Using FLEUR with PBE, we search for the biaxial strain in the (001) plane giving CdTe (zinc blende) a band gap of 0.685 eV, within 0.005 eV. Structural relaxation was done separately, with PBEsol. The available settings are 0, +0.5, +1 and +1.5 %, and runs are limited to these.

At 0 %, the first result is 0.752 eV.

Starting from an extreme setting left just one direction open once the first value proved too high. Next in line is +0.5 %, which yields 0.717 eV.

Next, a linear estimate: about +0.96 %. The nearest available setting is +1 %, and it gives 0.683 eV.

This lies within the tolerance of the target, so the search ends after three runs.